The biaxial strain in the (0001) plane required for InN (wurtzite) to have a phonon-limited electron mobility at 300 K of 4370 cm²/(V s), within a tolerance of 40 cm²/(V s), is found through a series of PBEsol calculations in Quantum ESPRESSO. Mobilities combine HSE06 bands (VASP) with GGA electron–phonon couplings (Quantum ESPRESSO). Calculations are available only at the settings -1.2, 0, +1.2 and +2.4 %.

Starting at 0 %, the calculation returns 4924 cm²/(V s).

The result lies above the target. Since one run alone does not indicate the direction, a second run follows at +1.2 %, giving 5108 cm²/(V s).

Because the previous step led away from the target, the setting is changed to -1.2 %, on the opposite side. The result is 4365 cm²/(V s).

This value lies within the tolerance of the target, so the search stops here.